Band gap screening across crystals that contain caesium

Calculations with HSE06 in VASP 6.6.1, done one candidate at a time, were used to find which of 11 crystals that contain caesium has a band gap of 1.750 eV, within 0.200 eV. The input structures are PBEsol-relaxed.

Mean atomic mass is available for all candidates beforehand:

| candidate | structure | mean atomic mass (u) |
|---|---|---|
| Cs2NaAlCl6 | Fm-3m | 53 |
| CsZn4Sb2As | P4/mmm | 89 |
| CsRbSnI2Br4 | I-4m2 | 101 |
| CsAg2ICl2 | P2_1/m | 91 |
| Cs2AgBiCl6 | P4/mmm | 80 |
| Cs6Cu2SO | P-3m1 | 97 |
| CsHfSb | P4/nmm | 144 |
| CsK3Se5S | P1 | 68 |
| CsCdBr3 | cubic perovskite | 97 |
| Cs2ScAgCl6 | P-3m1 | 63 |
| Cs2InAgF6 | Fm-3m | 60 |

Among crystals that contain caesium, a higher mean atomic mass has mostly gone with a smaller band gap in earlier results, so the search uses that.

1. The first run, for Cs6Cu2SO, gives 2.403 eV.
2. The result is too high. CsRbSnI2Br4, whose mean atomic mass is 101 u and so higher, gives 1.567 eV.

This crystal meets the target within the tolerance. Total: two runs.